Selection among crystals of four elements by density

The task is to find, among 13 crystals of four elements, one with a density of 3.1 g/cm³ ± 0.3 g/cm³. The candidates are calculated one after another with PET-OMat-S in UPET 0.3.1.

For all candidates the mean atomic mass is known in advance:

| candidate | structure | mean atomic mass (u) |
|---|---|---|
| Al7As2P3N2 | Imm2 | 33 |
| Al4NiCu2Pt | Pmm2 | 61 |
| InAgSO | P3m1 | 68 |
| Sr2InSbN4 | C2/m | 58 |
| CoNi7SiGe7 | Cm | 63 |
| NaNdZr2O6 | Fm-3m | 45 |
| CrCd2FePt2 | R3m | 120 |
| Mg4TeSeS2 | P3m1 | 46 |
| CoCuRh4O8 | F-43m | 47 |
| ScAlInN3 | Cm | 38 |
| GeSb2Te2Se2 | I-4m2 | 104 |
| Ba2TaAlO6 | P4/mmm | 58 |
| TaCo3Ru3Mo | P-4m2 | 95 |

The choice is guided by a trend seen in earlier results for crystals of four elements: where the mean atomic mass is higher, the density is mostly higher.

1. First, CoNi7SiGe7 is calculated, with a density of 7.8 g/cm³.
2. Since the value exceeds the target, we turn to a crystal with a lower mean atomic mass, ScAlInN3 (38 u). Its result is 4.7 g/cm³.
3. This is too high, so a crystal with a lower mean atomic mass is taken next: Al7As2P3N2, with 33 u. It gives 3.0 g/cm³.

With a result this close to 3.1 g/cm³, this crystal is the one looked for, and the search is complete.